One of 13 crystals that contain sulfur is wanted whose minimum direct gap is 2.92 eV within 0.08 eV. The minimum direct gap comes from PBEsol+U runs in Quantum ESPRESSO, one crystal per run. Before the property calculations, each structure was relaxed with PBEsol.

The table gives the known mean atomic mass of every candidate.

```json
[
  {"candidate": "CdZnS2", "structure": "P3m1", "mean atomic mass (u)": 60.5},
  {"candidate": "ZnS", "structure": "zinc blende", "mean atomic mass (u)": 48.7},
  {"candidate": "ZnS", "structure": "R3m", "mean atomic mass (u)": 48.7},
  {"candidate": "ZnPbSeS", "structure": "P3m1", "mean atomic mass (u)": 95.9},
  {"candidate": "CuCSN", "structure": "R3m", "mean atomic mass (u)": 30.4},
  {"candidate": "Ag2HgSiTe3S", "structure": "Cm", "mean atomic mass (u)": 107.4},
  {"candidate": "Li2HgSiTe3S", "structure": "Cm", "mean atomic mass (u)": 82.2},
  {"candidate": "Zn2SeS", "structure": "P3m1", "mean atomic mass (u)": 60.4},
  {"candidate": "Zn4TeS3", "structure": "P3m1", "mean atomic mass (u)": 60.7},
  {"candidate": "Cd2SeS", "structure": "P3m1", "mean atomic mass (u)": 84.0},
  {"candidate": "MgZnSeS", "structure": "P3m1", "mean atomic mass (u)": 50.2},
  {"candidate": "Zn5SeS4", "structure": "R3m", "mean atomic mass (u)": 53.4},
  {"candidate": "ZnCdSeS", "structure": "P3m1", "mean atomic mass (u)": 72.2}
]
```

Earlier results for crystals that contain sulfur show that those with a higher mean atomic mass mostly have a smaller minimum direct gap. This guides the choice of candidates. We start with ZnS (R3m) and obtain 2.22 eV. Below the target. Next is CuCSN, whose mean atomic mass is lower at 30.4 u, with a result of 2.89 eV. This is the crystal that was looked for. Total: two runs.